For Sn2PbO3 (P4/nmm), the strain along [001] under uniaxial stress yielding a band gap of 0.426 eV to within 0.005 eV is sought. rev-vdW-DF2 calculations with Quantum ESPRESSO are used for this purpose. The accessible settings were limited to -1.5, -0.75, 0, +0.75 and +1.5 %, and no intermediate values were considered.

A value of 0.404 eV results from the initial calculation at -1.5 %. The value from the first run at an extreme setting was found to be too low, which left settings on one side only. 0 % was taken next and gave 0.455 eV. A straight line through the last two runs reaches the target at about -0.85 %. The nearest available setting, -0.75 %, gives 0.428 eV. With this value, the target of 0.426 eV is reached within the tolerance after three runs, and the search was stopped.